This record addresses the following question: which of 13 crystals that contain copper has a shear modulus of 21.9 GPa, within 1.0 GPa? The shear modulus is calculated for one candidate at a time with SevenNet-0 in SevenNet 0.13.0.

Earlier calculations give the following values of volume per atom for the candidates.

\begin{tabular}{lr}
\hline
candidate & volume per atom (Å³) \\
\hline
ScIn2Cu3O6 (C2/m) & 13.879 \\
CoCuSiGe (Pmn2\_1) & 13.263 \\
CoNiCuRu (I-4m2) & 11.863 \\
Co2CuAg (P-6m2) & 13.183 \\
TiNbAl5Cu2Rh5 (P4mm) & 13.979 \\
CaCuSe2 (P4/mmm) & 23.196 \\
Ba2SrCaCu4Bi4 (C2/m) & 28.974 \\
Nb2Cu3Ag (P3m1) & 15.491 \\
Al5Cu3Au2 (C2/m) & 15.462 \\
CuInS2 (P6\_3/mmc) & 23.400 \\
ScInCu2O4 (P-3m1) & 13.637 \\
Al4CuRu (P4/mmm) & 16.967 \\
NiCuRh (I4mm) & 12.434 \\
\hline
\end{tabular}

In earlier results for crystals that contain copper, the shear modulus was mostly lower when the volume per atom was larger. This tendency is used to select among the candidates. The search starts with TiNbAl5Cu2Rh5, which gives 29.3 GPa. The value is above the target. Next comes a crystal with a larger volume per atom: Al4CuRu, at 16.967 Å³. Its result is 21.0 GPa. This value lies within the tolerance, which identifies the crystal sought. The search stops after two runs.